Which of 9 films that contain hafnium reaches a density of states near the Fermi level of 0.802 states/eV per atom, within 0.030 states/eV per atom? To answer this, I computed the density of states near the Fermi level of one candidate at a time with PBEsol in VASP.

From earlier calculations, I compiled the mean nearest-neighbour distance of all candidates, as listed below.

\begin{tabular}{lrrr}
\hline
candidate & crystal structure & film & mean nearest-neighbour distance (Å) \\
\hline
HfPtSi2(010) & Pmn2\_1 & 11.4 Å & 2.50 \\
HfNb2CN2(010) & Imm2 & 8.8 Å & 2.15 \\
Hf2TiN3(001) & Immm & 14.0 Å & 2.15 \\
HfTiNi2Si4(100) & – & 8 Å, Hf at the surface & 2.39 \\
Hf4CN(100) & Cmmm & 7.5 Å & 2.21 \\
HfIn(010) & Pnma & 8.2 Å & 2.87 \\
Zr3Hf2(11-20) & – & 8 Å, Hf at the surface & 3.00 \\
ZrHfZn(110) & I4mm & 9.1 Å & 2.81 \\
HfNi(001) & Cmcm & 10.0 Å & 2.55 \\
\hline
\end{tabular}

The choice of candidates was guided by earlier results for films that contain hafnium, in which a larger mean nearest-neighbour distance was mostly accompanied by a higher density of states near the Fermi level.

My first calculation was for Hf2TiN3(001), giving 0.507 states/eV per atom. The result lies below the target, which calls for a larger mean nearest-neighbour distance. I took HfTiNi2Si4(100), at 2.39 Å, and its calculation gave 0.376 states/eV per atom. For HfTiNi2Si4(100) the value moved away from the target rather than toward it. The mean nearest-neighbour distance therefore does not account for everything, but I kept using it as a guide. Since the result is below the target, the next candidate was ZrHfZn(110), with a larger mean nearest-neighbour distance of 2.81 Å. This gave 1.052 states/eV per atom. A linear estimate from the last two results places the target near a mean nearest-neighbour distance of 2.65 Å. The nearest remaining candidate is HfNi(001), with 2.55 Å, which gave 0.778 states/eV per atom. The crystal thus meets the criterion, and the search was complete after four runs.